Biaxial strain in the (0001) plane and the band gap of CaTi2PbO6 (R3m)

We seek the biaxial strain in the (0001) plane for which the calculated band gap of CaTi2PbO6 (R3m) equals 2.33 eV within 0.01 eV. All runs use PBEsol in VASP 6.6.1. The admissible settings are -3, -2, -1 and 0 %, and no values between them are computed.

A first calculation at 0 % gives 2.38 eV.

An extreme setting was used first, and the value it produced is above the target. Because no setting lies further out, the search proceeds inward to −1 %, which gives 2.33 eV. The result lies within the tolerance of the target value, and the search stops after two runs.